Target: a melting point of 1321.4 K for LiCl (rock salt), within 40.0 K. The setting varied is pressure, and each run uses r2SCAN in Quantum ESPRESSO 7.5. Melting was simulated with a machine-learned potential, and the result corrected to r2SCAN. The choice of setting is confined to 0, 1.5, 3 and 6 GPa.

The search starts at 0 GPa, which gives 808.4 K. An extreme setting was tried first and gave too low a value. The remaining options all lie on one side, so 1.5 GPa comes next: 1148.9 K. The direction is right, the step too small. A run further on, at 3 GPa, yields 1310.3 K. The run at 3 GPa gives 1310.3 K, which meets the target of 1321.4 K.